Finding a target net spin moment per atom among crystals that contain lutetium

This search covers 9 crystals that contain lutetium. The target is a net spin moment per atom of 0.14 μB, within 0.03 μB. We run PBE in FLEUR for one candidate at a time. The crystal structures were relaxed beforehand with another method, PBEsol.

We already know the density of states near the Fermi level of every candidate from earlier calculations:

| candidate | structure | DOS within 0.2 eV of the Fermi level (states/eV per atom) |
|---|---|---|
| LuMn2 | cubic Laves | 1.3 |
| LuMnRh2 | Heusler | 0.5 |
| LuFe2Pb2 | I4/mmm | 0.7 |
| EuLuCl6 | P-6 | 0.9 |
| LuFe2 | cubic Laves | 0.9 |
| LuCo2 | cubic Laves | 1.1 |
| DyLuFe4 | F-43m | 1.9 |
| CaLu2CrO6 | R-3 | 0.5 |
| LuCo3Ag2 | P6/mmm | 0.8 |

This rule holds for crystals that contain lutetium in earlier results: if the density of states near the Fermi level is higher, the net spin moment per atom is mostly smaller. It guides the search.

We start with LuMnRh2. Its net spin moment per atom comes out as 1.10 μB. The value is above the target. So the next crystal should have a higher density of states near the Fermi level. DyLuFe4 has 1.9 states/eV per atom, and it gives 0.12 μB. This value is close enough to 0.14 μB. We have found our crystal.